For CsPbI3 (Pnma), we search for the biaxial strain in the (001) plane that brings the volume per atom to 47.15 Å³. A result within 0.06 Å³ counts as a match. The method is HSE06, and the program is VASP. The runs are limited to -0.75, 0, +0.75 and +1.5 %.

At 0 %, the first run gives 47.46 Å³. The result was too high, so the setting had to change. From physics, stretching a crystal usually gives it more volume. This points to -0.75 %, which gave 47.11 Å³. This is within the tolerance, and the search is finished. Between the runs, interpolation gives about -0.664 % for exactly 47.15 Å³.